For Si7Ge4Sn (Cm), the question is at which biaxial strain in the (010) plane the density reaches 3.890 g/cm³, within 0.008 g/cm³. Calculations with PBEsol in VASP 6.6.1 answer it one run at a time. Only the following settings can be computed: -3, -2, -1 and 0 %.

The first run, at 0 %, gives 3.831 g/cm³.

With the current result too low, physics offers a clear hint: stretching a crystal usually lowers its density. Following that hint, the search moves to −1 %, which gives 3.890 g/cm³.

The target of 3.890 g/cm³ has now been reached closely enough, and the search finishes after two runs.